This section identifies which of 10 crystals of space group Fm-3m reaches a maximum zone-centre phonon frequency without LO shift of 224 cm⁻¹ to within 30 cm⁻¹. Each candidate is calculated in turn with PBEsol in VASP. The candidates and their known mean atomic mass are as follows.

```
candidate   mean atomic mass (u)
Ba2ScTaO6                     60
TiSnPb2O6                     68
Mg2ZrSnO6                     35
Tl2WCl6                       89
NaTi2BiO6                     42
K2NiF6                        28
Cs2AgAsCl6                    66
Cs2GeF6                       50
BaTi2SnO6                     45
K3LaI6                       102
```

For crystals of space group Fm-3m, earlier results indicate that the maximum zone-centre phonon frequency without LO shift is mostly lower where the mean atomic mass is higher. This trend guides the search.

For Cs2GeF6, the first candidate, the maximum zone-centre phonon frequency without LO shift comes out as 570 cm⁻¹. This is above the target, so a crystal with a higher mean atomic mass is next: Tl2WCl6, with 89 u. It gives 353 cm⁻¹. The value is too high. We therefore turn to K3LaI6, whose mean atomic mass is higher at 102 u, and obtain 153 cm⁻¹. The search ended without a match. The results so far and the rule that guided the search place the wanted crystal at a mean atomic mass between 89 u and 102 u, but none of the untried candidates falls in that range. The closest value came from K3LaI6, at 153 cm⁻¹.